Using LDA in VASP 6.6.1, we search for the biaxial strain in the (001) plane that gives Ga3Sb2As (I-4m2) a volume per atom of 26.3 Å³, within a tolerance of 0.1 Å³. Calculations can be done at 0, +1.5, +3 and +4.5 % and at no other settings.

Starting at 0 %, we obtain 25.9 Å³.

So far the result is too low. We know that stretching a crystal usually gives it more volume. That points us to +1.5 %, and this run gives 26.2 Å³.

That meets the target, so we stop after two runs.